**Crystals of space group I4/mmm that contain chlorine: finding a crystal by its effective electron mass**

Here the target is an effective electron mass of 0.386 mₑ, within 0.004 mₑ. There are 9 crystals of space group I4/mmm that contain chlorine to choose from. We work through them one at a time with PBEsol in the unnamed plane-wave code.

From earlier calculations we have the band gap of all candidates. The table lists them.

```
candidate  band gap (eV)
Ag5BrCl4             0.4
CsK3I2Cl2            4.2
Cs3KI2Cl2            4.1
Cd3Cl4F2             2.4
K4I2BrCl             3.6
K2Na3Cl5             4.8
Na5BrCl4             4.6
K4IBr2Cl             3.8
Li5BrCl4             5.7
```

We use a rule from earlier results for crystals of space group I4/mmm that contain chlorine. A larger band gap usually comes with a larger effective electron mass. This guides the choice. First up is Cd3Cl4F2, with a result of 0.327 mₑ. A larger band gap should bring the value up. So we try Cs3KI2Cl2, at 4.1 eV. The result is 0.387 mₑ. The search ends here. This crystal is the one.